**Locating the pressure at which MgPbS2 (R3m) attains a prescribed lattice parameter c**

Calculations with SevenNet-0 in SevenNet are used to determine the pressure at which MgPbS2 (R3m) attains a lattice parameter c of 22.388 Å, to within 0.020 Å. The search is confined to the settings 0, 2, 4, 6 and 8 GPa, since these are the only ones at which a run can be made.

A first calculation at 0 GPa yields 22.924 Å. It is known that pressure usually shortens the lattice parameters. With the current value too high, this fixes the side on which the search must continue, and the run with 2 GPa returned 22.688 Å. A straight line through the last two runs reaches the target at about 4.5 GPa. The nearest available setting is 4 GPa, which gives 22.494 Å. On a linear estimate based on the last two runs the target lies at roughly 5.1 GPa. Of the settings available, 6 GPa comes closest, and there the result is 22.400 Å. The value is within the tolerance, so the search stops at this point.